Which of 9 crystals of three elements has a density of 10.74 g/cm³, within 0.30 g/cm³? The density is calculated with PBE in CP2K 2026.2, one candidate at a time.

The mean atomic mass of each candidate is already known. The table lists it.

```
candidate  structure  mean atomic mass (u)
HfTi3O8           P2                 37.51
La2Ti2O7       Fd-3m                 44.14
RhRu3N         Pm-3m                 84.03
HfSO           P2_13                 75.52
NaMgSb        P4/nmm                 56.35
Ta2CN         P4/mmm                 96.98
MgOsO3          R-3c                 52.51
Rb3VSe4        I-42m                 77.90
TaAlN2           P-6                 58.99
```

Earlier results for crystals of three elements show that those with a higher mean atomic mass mostly have a higher density. This guides the choice of candidate. The first candidate is Rb3VSe4. Its density comes out at 2.85 g/cm³. Since the result is too low, Ta2CN comes next. Its mean atomic mass of 96.98 u is higher. The calculation gives 14.88 g/cm³. A linear estimate from the last two results points to a mean atomic mass near 90.41 u. The closest remaining candidate is RhRu3N (84.03 u). Its result is 10.89 g/cm³. This meets the target of 10.74 g/cm³, so the search ends here.